At what strain along [110] under uniaxial stress does the volume per atom of BeSe (zinc blende) reach 16.72 Å³, within 0.03 Å³? Calculations with GFN1-xTB in tblite answer this. Calculations can be run at -2.4, -1.2, 0, +1.2 and +2.4 % and at no other settings.

The first calculation is done at 0 %. It gives 17.01 Å³.

A value that is too high calls for a change of setting. It is known that stretching a crystal usually gives it more volume. This points to -2.4 %. With -2.4 %, the value is 16.74 Å³.

The search ends here, after two runs. The result is within the tolerance.